Mean nearest-neighbour distance of KLaMg2O4 (P4/mmm) as a function of biaxial strain in the (001) plane

Target: a mean nearest-neighbour distance of 2.220 Å for KLaMg2O4 (P4/mmm), to within 0.005 Å. Variable: biaxial strain in the (001) plane. Calculations: PBEsol, VASP. Calculations are available only at -3, -1.5, 0, +1.5 and +3 %.

Starting at 0 %, the value obtained is 2.193 Å. It is known that stretching a crystal usually moves its atoms apart. As the value so far is too low, the search continued with +3 %. The result was 2.246 Å.

By a linear estimate from the two latest runs, the target lies at about +1.5 %. The run is made at +1.5 %, the nearest possible setting, and gives 2.219 Å. This meets the target within the tolerance. No further runs were made.